Problem: at which share of Si replaced by Sn does the density of Si3Ge3N8 (P-6) reach 4.762 g/cm³, within 0.070 g/cm³? Calculations with rev-vdW-DF2 in CP2K 2026.2 answer this. Runs can be carried out at 0, 33.3, 66.7 and 100 % and at no other setting.

First run: 100 %, result 5.540 g/cm³. The first run used a setting at one end of the range, and its value was too high. Only settings on one side remain, so the next run uses 33.3 %. It gives 4.722 g/cm³. The tolerance is met, so no further run is needed. Interpolation places exactly 4.762 g/cm³ at roughly 36.6 %.